Finding the biaxial strain in the (0001) plane that gives S (P3_221) a chosen band gap

The aim is to find the biaxial strain in the (0001) plane that brings the band gap of S (P3_221) to 1.855 eV, to within 0.006 eV. Each run is a calculation with LDA in ABINIT. All structures used here had previously been relaxed with r2SCAN+D3(BJ). Calculations are available only at -0.75, 0, +0.75 and +1.5 %.

Starting at 0 %, the result is 1.780 eV.

The result lies below the target. Since one run cannot show the direction, a second one is made at +1.5 %. It yields 1.856 eV. The target is reached within the tolerance, and the search finishes here.